Here's the question. We have 16 crystals that contain germanium. Which one has a density of 6.54 g/cm³, within 0.10 g/cm³? We calculate the density with rev-vdW-DF2 in Quantum ESPRESSO 7.5, one candidate at a time. First, the mean atomic mass. We already have it for all of them:

```
candidate,mean atomic mass (u)
GePb3Se4 (I4/mmm),126.26
Ge2As2O5 (P-3m1),41.68
GeBiSb3Te7 (P3m1),128.34
Ge2Sn2TeS3 (Pm),75.81
CdGePCl (P3m1),62.87
Ge2Sb2O5 (P-3m1),52.09
GeAs4Te6S (P-3m1),97.50
ScGeSbTe4 (R3m),107.11
SiGe2PbTe5 (P3m1),113.17
SiGe3 (Imm2),61.49
GeBiSbS4 (R3m),75.94
GeBi2Se4 (R3m),115.21
GeBi2Sb2S7 (P3m1),79.88
InGe2SbS5 (P3m1),60.24
GeSnTe2 (P4/nmm),111.63
Ge8Te2Se3S3 (Pm),73.08
```

In crystals that contain germanium, earlier results link the two. A higher mean atomic mass mostly means a higher density. We let that steer the choice. Start with GeBi2Sb2S7. It comes out at 5.46 g/cm³. Too low. So next we want a higher mean atomic mass. That's SiGe2PbTe5, at 113.17 u. It gives 6.50 g/cm³. Good. This is the crystal we wanted.